We require the biaxial strain in the (001) plane that brings the strain normal to the plane of Si2Ge (I-4m2) to 0.42 % (tolerance 0.08 %). Runs were made with VASP at the PBEsol level. For this study, calculations are possible at -1, -0.5, +0.5 and +1 % and at no other setting.

The initial run was made at +0.5 % and gave -0.36 %. With the current result too low, the search moves to -0.5 %, because a crystal that is stretched in a plane usually gets thinner across it. The new value is 0.42 %. That is close enough to the target, and the search stops at this point.